Calculations with GPAW 26.7.0 at the HSE06@PBE level were used to find the biaxial strain in the (11-20) plane for which the minimum direct gap of K4HgP2 (R-3m) lies within 0.007 eV of 1.607 eV. I took the structures from an earlier relaxation with r2SCAN. Only a fixed set of settings could be run, namely -0.5, 0, +0.5 and +1 %.

I began at +1 %, which gave 1.595 eV. At the extreme setting used first, the result came out too low. This left settings on one side only, and the following run, at 0 %, gave 1.664 eV.

Since the target falls between the values at 0 % and +1 %, the next run was at +0.5 %, between the two. The result was 1.629 eV. This search found no suitable setting. For the neighbouring settings +0.5 % and +1 %, the results lie on either side of 1.607 eV, each outside the tolerance. I take +1 %, at 1.595 eV, as the closest, and linear interpolation suggests about +0.82 %.